Here I determine the pressure at which HfWN2 (P-6m2) reaches a volume per atom of 10.338 Å³, within 0.010 Å³, by calculation with SevenNet-0 in SevenNet 0.13.0. The settings available to me are 0, 2, 4 and 8 GPa, and nothing in between.

At 2 GPa I obtain 10.260 Å³. 0 GPa is the next setting I try, because the value is too low and pressure lowers the volume per atom. It yields 10.331 Å³. The result lies within the tolerance, and I end the search.